The task is to pick, from 12 arsenic-doped crystals, a crystal with a change in volume per atom of 4.220 % within 0.200 %. We calculate the change in volume per atom with HSE06 in the unnamed plane-wave code, one candidate at a time.

Earlier calculations give the distance to the site's neighbours for every candidate, as listed in the following table.

```
candidate  crystal structure                      defect  mean distance to neighbours (Å)
BaIrGe                P4/nmm  As-doped, cell of 48 atoms                            2.439
MgCu2O3                 Pmmn  As-doped, cell of 48 atoms                            2.365
FeSi               CsCl type  As-doped, cell of 32 atoms                            2.383
Ca2NiN2               I4/mmm  As-doped, cell of 30 atoms                            2.145
MgTe                     R3m  As-doped, cell of 42 atoms                            2.695
Hf3Si2                P4/mbm  As-doped, cell of 30 atoms                            2.764
HfO2                  P2_1/c  As-doped, cell of 24 atoms                            2.554
CoSi2               fluorite  As-doped, cell of 24 atoms                            2.547
V3Ge                   Pm-3n  As-doped, cell of 32 atoms                            2.623
Hf2Ni2Si3               Cmcm  As-doped, cell of 28 atoms                            2.398
Ba2ZrO4               I4/mmm  As-doped, cell of 35 atoms                            2.593
MgSiN2                Pna2_1  As-doped, cell of 32 atoms                            2.197
```

In earlier results for arsenic-doped crystals, the distance to the site's neighbours and the change in volume per atom mostly move in opposite directions, those with a larger distance to the site's neighbours having a smaller change in volume per atom. We follow this trend in choosing.

Starting with As-doped MgTe, we obtain −0.687 %. The result is too low. Following the rule of thumb, we pick As-doped MgCu2O3, which has a smaller distance to the site's neighbours of 2.365 Å, and obtain 4.063 %. That settles the search: this crystal is the one that was looked for.